This search finds the strain along [0001] under uniaxial stress that brings the minimum direct gap of Al2O3 (R-3c) to 5.724 eV, with a tolerance of 0.010 eV. All runs were done with PBE in VASP. Keep in mind that the calculations are available at 0, +0.8, +1.6 and +2.4 % and at no other settings.

Run 1 is at 0 % and yields 5.853 eV.

Starting from an extreme setting, the first result was too high. Settings on that side are exhausted by definition, so we move inward to +1.6 %. The result there is 5.720 eV. That result is close enough to the target, and the search ends.